The mean nearest-neighbour distance of CoAgO2 (R-3m) depends on the strain along [0001] under uniaxial stress. The aim is a value of 1.955 Å, within 0.001 Å. The runs use r2SCAN in the unnamed plane-wave code. Calculations are available only at -0.75, 0, +0.75 and +1.5 %.

The first run is at +1.5 %. It gives 1.969 Å. A result that is too high calls for a change of setting. The change is chosen because stretching a crystal usually moves its atoms apart. +0.75 % is taken next. It yields 1.964 Å. The last two runs define a straight line. It meets the target at about -0.60 %. The next run is at -0.75 %, the nearest available setting, and gives 1.955 Å. The result matches the target of 1.955 Å within the tolerance. No further run is needed.